### Selecting a crystal from the crystals that contain nitrogen by its elastic constant C33

Calculations with UPET at the PET-MAD-S 1.6 level were carried out candidate by candidate to find which of 11 crystals that contain nitrogen has an elastic constant C33 of 441.3 GPa within 9.0 GPa.

The following table collects the volumes per atom of the candidates, which are known from earlier calculations.

```
candidate	volume per atom (Å³)
VWCN (P3m1)	9.670
Al6AsN5 (P3m1)	12.223
Sc3GaN4 (I4/mmm)	10.925
NbAl2WN4 (P3m1)	11.426
TaVN (P3m1)	11.863
ZrHfNbN3 (I4mm)	11.594
GaBAsN (R3m)	12.688
ScAl2GaN4 (R-3m)	9.248
V4N5 (I4/m)	9.013
Al4InBN6 (P3m1)	10.520
Hf2Nb2C3N (R3m)	11.672
```

In earlier results for crystals that contain nitrogen, crystals with a larger volume per atom mostly had a lower elastic constant C33, which guides the selection here. A first calculation for TaVN gives 399.6 GPa. Being too low, this led us to a candidate with a smaller volume per atom, namely NbAl2WN4 (11.426 Å³), for which the calculation gives 545.2 GPa. On a linear estimate, the target should be met at a volume per atom near 11.738 Å³. Hf2Nb2C3N, with a volume per atom of 11.672 Å³, is the nearest of the remaining crystals and gives 427.6 GPa. On a linear estimate from the two most recent results, the target corresponds to a volume per atom near 11.643 Å³. The closest remaining candidate is ZrHfNbN3, at 11.594 Å³. Its result is 439.1 GPa. The search therefore ends with this crystal, which is the one that was sought.